Finding the pressure at which AlIr (CsCl type) has the desired mean nearest-neighbour distance

The question is at which pressure the mean nearest-neighbour distance of AlIr (CsCl type) reaches 2.577 Å, within 0.002 Å. I answered it with revTPSS calculations in VASP. The set of possible settings is fixed: 0, 4, 8, 12 and 16 GPa.

The first run is at 0 GPa and gives 2.589 Å.

So far the value is too high. The next setting follows from the fact that pressure usually brings the atoms closer together, which points to 4 GPa. Its result is 2.576 Å.

The search ends at 4 GPa, where the value of 2.576 Å meets the target. It needed two runs.

Between the calculated points, 2.577 Å would be hit at about 3.69 GPa.